### Searching crystals of four elements for a chosen density of states near the Fermi level

Here are 12 crystals of four elements. We want one whose density of states near the Fermi level comes to 0.353 states/eV per atom, within 0.010 states/eV per atom. Candidates are calculated one after another with LDA in VASP. The geometries used here were relaxed in advance with r2SCAN+rVV10.

Before any calculation, the mean atomic mass of every candidate is at hand:

| candidate | structure | mean atomic mass (u) |
|---|---|---|
| GaBPN | P3m1 | 31.38 |
| HfSi3Ge2C2 | P3m1 | 54.00 |
| Si3Ge2PbC2 | P3m1 | 57.59 |
| NbSnPbC | R3m | 107.71 |
| GaInSbN | Cm | 80.08 |
| TaSnPbC | R3m | 129.72 |
| CaZnGeSb2 | P-6m2 | 84.32 |
| ZrSi3Ge2C2 | P3m1 | 43.10 |
| SiSnPbC | R3m | 91.50 |
| GaBSbN | P3m1 | 54.08 |
| GaBAsN | P3m1 | 42.37 |
| NbMoSeS3 | Pm | 60.67 |

In earlier results for crystals of four elements, those with a higher mean atomic mass mostly had a higher density of states near the Fermi level. This rule shapes which candidate comes next.

The first calculation is for GaBPN. It yields 0.167 states/eV per atom.

The result is too low. The next pick is GaInSbN, with a higher mean atomic mass of 80.08 u. It returns 0.241 states/eV per atom.

The result falls short. We turn to a crystal with a higher mean atomic mass: NbSnPbC, at 107.71 u. Its result is 0.535 states/eV per atom.

Drawing a straight line through the last two results suggests a mean atomic mass of about 90.61 u. Next is SiSnPbC, which comes nearest with 91.50 u. It returns 0.352 states/eV per atom.

That result is close enough to the target of 0.353 states/eV per atom. The search ends with this crystal.